Search over share of Al replaced by Ag for a set Debye temperature of Al (fcc)

At what share of Al replaced by Ag does the Debye temperature of Al (fcc) reach 264.7 K, within 6.0 K? To be settled by EAM calculations in LAMMPS 22 Jul 2025. Calculations are limited to the settings 0, 25, 50, 75 and 100 %.

At 0 % the result is 404.4 K. An end setting was used first and its value is too high. Only one side is left to search, and 25 % comes next, with 317.8 K. A straight line through the last two runs reaches the target at about 40 %. Nearest available setting is 50 %, which gives 277.9 K. The change was in the right direction but too small. Continued to 100 %, which gives 219.8 K. Since 50 % and 100 % bracket the target, tried 75 %, which lies between them. It gives 245.8 K. Neither 50 % nor 75 % is within tolerance, though the target (264.7 K) lies between their results and the two are neighbouring settings. The closer of the two is 50 %, with 277.9 K. By straight-line interpolation the target would be reached near 60 %.